Progress on finding the share of Sn replaced by Pb that gives CoSn2 (I4/mcm) the wanted density

At what share of Sn replaced by Pb does the density of CoSn2 (I4/mcm) come to 9.63 g/cm³, within 0.20 g/cm³? To answer this, we ran calculations with HSE06 in the unnamed plane-wave code at a sequence of settings. Only the settings 0, 25, 50, 75 and 100 % were available for runs, and no values between them have been computed.

The first run, at 0 %, gave 9.27 g/cm³. Since the first result was too low and had come from a setting at the edge of the range, every remaining candidate lay on a single side of it. The search moved to 50 %, and this run gave 11.22 g/cm³. Since the results at 0 % and 50 % bracket the target, the next run was placed at 25 %, in between, and gave 10.30 g/cm³. The search ended without a setting that meets the tolerance. The target of 9.63 g/cm³ lies between the results for the neighbouring settings 0 % and 25 %, but neither comes close enough, and the nearer of the two is 0 % with 9.27 g/cm³. A straight line between the two results reaches the target at about 9 %.

The table below lists all runs described so far, in the order in which they were made.

| share replaced (%) | density (g/cm³) |
|---|---|
| 0 | 9.27 |
| 50 | 11.22 |
| 25 | 10.30 |